**Matching a wanted basal-plane Drude plasma energy among crystals that contain aluminium**

This section looks for one among 9 crystals that contain aluminium with a basal-plane Drude plasma energy of 4.05 eV, within 0.10 eV. Candidates are calculated one at a time with LDA in VASP 6.6.1. The following table collects known values. It lists the volume per atom of each candidate, as found in earlier calculations.

```
candidate         volume per atom (Å³)
TiAl2Ni (P4/mmm)                  13.3
TiAl2Rh (P3m1)                    14.8
AlCu (R-3m)                       13.0
AlNiCu (P3m1)                     11.7
Al2CoRu (P4/mmm)                  12.0
Al2Ni (P-3m1)                     13.2
TiAl2Ag (P3m1)                    15.8
TiAl (P4/mmm)                     15.4
AlCuPt (P3m1)                     13.6
```

Earlier results for crystals that contain aluminium show that those with a larger volume per atom mostly have a lower basal-plane Drude plasma energy. This guides the choice.

First, Al2CoRu is calculated. The result is 5.42 eV. This lies above the target. A crystal with a larger volume per atom is tried next: TiAl2Ni, at 13.3 Å³. The result is 4.36 eV. By a linear estimate, the target needs a volume per atom of about 13.7 Å³. Among the remaining crystals, AlCuPt is closest (13.6 Å³). It gives 6.72 eV. Against the rule of thumb, AlCuPt moved the result away from the target. So the volume per atom is only a rough guide. The search goes on. Since the value exceeded the target, TiAl2Ag was chosen for its larger volume per atom of 15.8 Å³. The result was 4.05 eV. The search ends with TiAl2Ag. Its value, 4.05 eV, lies within the tolerance. It took four runs.